**Finding the biaxial strain in the (0001) plane for a target mean nearest-neighbour distance in Si2GeSn (P3m1)**

The goal is the biaxial strain in the (0001) plane at which Si2GeSn (P3m1) has a mean nearest-neighbour distance of 2.485 Å, to within 0.003 Å. Runs use PET-OMAD-S in UPET 0.3.1. Runs are only possible at the settings -3, -1.5, 0, +1.5 and +3 %.

At 0 %, the calculation gives 2.456 Å. The value so far is too low. Since stretching a crystal usually moves its atoms apart, the next setting is +3 %, which gives 2.484 Å. That meets the target of 2.485 Å: at +3 %, the result is 2.484 Å, after two runs.